Tuning the minimum optical phonon frequency of AlGaPN (R3m) by pressure

Calculations with r2SCAN, carried out in VASP 6.6.1, are used to find the pressure at which AlGaPN (R3m) has a minimum optical phonon frequency of 126.7 cm⁻¹, to within 0.4 cm⁻¹. At settings other than 0, 2.5, 5 and 10 GPa, no runs could be done.

The calculation at 0 GPa serves as a starting point and gives 132.8 cm⁻¹. Since the search began at an end of the range and the result there is too high, only one side of the range is left to examine. The calculation at 2.5 GPa gives 129.2 cm⁻¹. A linear estimate from the last two results places the target near 4.2 GPa. The run is made at 5 GPa, the closest available setting, and yields 126.9 cm⁻¹. The deviation from the target is now within the tolerance, and the search is concluded.